NbW2Mo (Pm): reaching a target Fermi velocity by varying the pressure

This entry searches for the pressure at which NbW2Mo (Pm) has a Fermi velocity of 7.97 ×10⁵ m/s, within 0.01 ×10⁵ m/s. All runs use r2SCAN in VASP 6.6.1. Runs are available only at 0, 2, 4 and 6 GPa.

At 0 GPa, the first run gives 7.79 ×10⁵ m/s. The first run used the setting at the end of the range, and its value was too low. Only settings on one side remain. The next run uses 2 GPa and gives 7.85 ×10⁵ m/s. A straight line through the two latest runs meets the target at about 6.0 GPa. At 6 GPa, the nearest setting, the run gives 7.98 ×10⁵ m/s. This meets the target of 7.97 ×10⁵ m/s. No further runs.